The question considered here is which biaxial strain in the (001) plane gives Nb3WO8 (P2/m) a density of 7.077 g/cm³, to within 0.010 g/cm³. It is answered with r2SCAN calculations carried out in VASP. The set of settings at which calculations were possible is limited to -2, -1, 0, +1 and +2 %.

Calculated at 0 %, the value is 7.042 g/cm³. Given that the present result is too low, and given that stretching a crystal usually lowers its density, the appropriate next setting is -2 %. It gives 7.175 g/cm³. The target falls between the values found at -2 % and 0 %. An intermediate setting, -1 %, is chosen next and gives 7.103 g/cm³. The search ends without a suitable setting. Although 7.077 g/cm³ lies between the results for -1 % and 0 %, which are adjacent among the available settings, both fall outside the tolerance. Of these, -1 % comes closest, giving 7.103 g/cm³, and a straight line between the two results would reach the target near -0.6 %.

The runs described above are collected in the following table, in the order in which they were carried out.

```
strain (%)  density (g/cm³)
0                     7.042
-2                    7.175
-1                    7.103
```